The aim is to find the biaxial strain in the (001) plane at which the density of MgNi3C (Pm-3m) reaches 6.605 g/cm³, to within 0.010 g/cm³. This is answered with PET-MAD-S 1.6 calculations in UPET 0.3.1. It should be borne in mind that the workflow permits runs at -1, 0, +1 and +2 % alone.

Starting at 0 % yields 6.505 g/cm³.

It is known that stretching a crystal usually lowers its density. With the present value too low, the search therefore moves to -1 %, which returns 6.600 g/cm³.

The result is within tolerance, which concludes the search.